How the biaxial strain in the (111) plane controls the maximum atomic spin moment of Fe5Mo3 (Im-3m)

The task is to find the biaxial strain in the (111) plane that brings the maximum atomic spin moment of Fe5Mo3 (Im-3m) to 2.58 μB, within 0.01 μB. Each run is a calculation with PBE in Quantum ESPRESSO. Calculations are available only at the following settings: 0, +1.2, +2.4 and +3.6 %.

The first setting is 0 %. It gives 2.48 μB. The value from the first run is too low. That run used the outermost setting, so nothing lies further in that direction. We therefore turn to +1.2 %, and obtain 2.50 μB. This moved toward the target but stopped short. A run further along, at +2.4 %, gives 2.54 μB. Drawing a straight line through the last two points, we expect the target near +3.6 %. The run at +3.6 %, the nearest setting, gives 2.58 μB. That value falls within the tolerance, and the search stops here.